## Picking one of the crystals of space group P4/mmm that contain arsenic by its elastic constant C33

The question here is which of 10 crystals of space group P4/mmm that contain arsenic has an elastic constant C33 of 42.0 GPa, within 5.0 GPa, where the elastic constant C33 is calculated with PET-OMAD-S in UPET 0.3.1 one candidate at a time. Below is the volume per atom of every candidate as obtained in earlier calculations.

| candidate | volume per atom (Å³) |
|---|---|
| Sr2ScAsO6 | 12.3 |
| Li2Mg3As2Se | 18.5 |
| LiAs | 15.7 |
| Li2InAs | 17.2 |
| Cd2AsH | 17.8 |
| Li2Mg3As2Te | 20.0 |
| Sc5GaAs6 | 19.9 |
| Cs2CuAsBr6 | 29.7 |
| RbZn4As3 | 21.7 |
| Zn4HgAs3 | 19.6 |

Earlier results for crystals of space group P4/mmm that contain arsenic show that those with a larger volume per atom mostly have a lower elastic constant C33, and this guides which candidate to try next.

The first candidate is Sr2ScAsO6, and its elastic constant C33 comes out as 288.9 GPa. The target lies below this value. The next crystal should have a larger volume per atom, and Cs2CuAsBr6, at 29.7 Å³, is chosen. Its result is 41.4 GPa. With this result the search is complete, as this crystal is the one we set out to find.